**Adjusting the strain along [11-20] under uniaxial stress to obtain a target transverse strain for ZnGeO3 (R3c)**

The aim was to find the strain along [11-20] under uniaxial stress at which the transverse strain of ZnGeO3 (R3c) reached -0.406 % within 0.050 %. This was determined from r2SCAN calculations in the unnamed code. The grid of settings comprised -2, -1, +1 and +2 % only.

At +2 %, the initial calculation yielded -0.559 %. Because a crystal that is stretched in one direction usually shrinks across it, and the result up to that point was too low, -1 % was chosen next. It gave 0.306 %. The straight line through the previous two runs crossed the target at about +1.5 %. At +1 %, the setting nearest to this, the value was -0.287 %. The settings +1 % and +2 % are neighbours, and the target of -0.406 % lay between their results. Neither result fell within the tolerance, so the search ended without a match. The closest was +1 % at -0.287 %. A linear estimate between the two put the target near +1.4 %.